The aim here is to find, among 14 crystals that contain gallium, one with a Young's modulus of 155 GPa to within 5 GPa. Each candidate is calculated in turn using SevenNet-0 in SevenNet. Earlier calculations give the mean nearest-neighbour distance of each candidate, as listed below.

\begin{tabular}{lr}
\hline
candidate & mean nearest-neighbour distance (Å) \\
\hline
VGaO3 (R-3) & 1.95 \\
Zr6Ga2Pt (P-62m) & 2.83 \\
AlGaCoRu (P4mm) & 2.51 \\
GaCuS2 (P3m1) & 2.26 \\
AlGaIn2Se6 (Cm) & 2.55 \\
Al2GaBSb4 (P3m1) & 2.54 \\
AlGa3InAs5 (Imm2) & 2.51 \\
GaInAsN (R3m) & 2.27 \\
GaB3Sb2As2 (P3m1) & 2.18 \\
ScGa2InN4 (P-42m) & 2.03 \\
Ga3In3Sb3As2P (Pm) & 2.56 \\
Ga2Pt8Te (P4/mmm) & 2.76 \\
ScGa2InO6 (P3m1) & 2.04 \\
ScGa3N4 (Pm-3m) & 2.18 \\
\hline
\end{tabular}

Earlier results for crystals that contain gallium show that those with a larger mean nearest-neighbour distance mostly have a lower Young's modulus, which helps guide the choice here.

1. Our first calculation, for GaInAsN, yields 24 GPa.
2. Too low, so a smaller mean nearest-neighbour distance is called for. The next choice is ScGa2InN4, at 2.03 Å, and it yields 158 GPa.

This crystal fits the target of 155 GPa, which ends the search.